HSE06 calculations with the unnamed code locate the biaxial strain in the (001) plane giving LiLaTiO4 (P4/nmm) a minimum direct gap of 4.08 eV (tolerance 0.01 eV). Structures were relaxed beforehand with PBE. The accessible settings are restricted to -2.25, -1.5, -0.75 and 0 %.

The run at 0 % returns 4.03 eV. The first run, at an extreme setting, gave a value too low, so only settings on one side remain. -1.5 % is next and gives 4.08 eV. With this result within tolerance, the search for 4.08 eV ends.